Task: find the biaxial strain in the (0001) plane at which the density of NaHg2 (P6/mmm) reaches 9.00 g/cm³, within 0.02 g/cm³. Each run calculates the density with PBE in the unnamed plane-wave code. Each run must use one of the following settings: -1, 0, +1 and +2 %.

The search starts at 0 % with a result of 9.10 g/cm³.

So far the value is too high. Given that stretching a crystal usually lowers its density, +1 % is run next and produces 8.99 g/cm³.

The tolerance is met, which completes the search after two runs.

An exact value of 9.00 g/cm³ would lie at about +0.91 %, by interpolation.